We want to know at which strain along [010] under uniaxial stress the uniaxial stress of B8PN7 (Pm) comes to −8.667 GPa, give or take 1.000 GPa. The calculations were done with PBEsol in VASP. Keep in mind that we can run it at -1.6, -0.8, +0.8 and +1.6 %, and at no other setting.

The first run was at −0.8 %, with a result of −5.974 GPa. Up to now the value is too high. It is known that more stretching needs more tensile stress. Following that, the search moves on to −1.6 %, where the result is −12.011 GPa. Neither −1.6 % nor −0.8 % gives a result within the tolerance, although they are neighbouring settings and −8.667 GPa lies between their results. Of the two, −0.8 % comes closest, at −5.974 GPa. Drawing a straight line between the two results puts the target at about −1.16 %.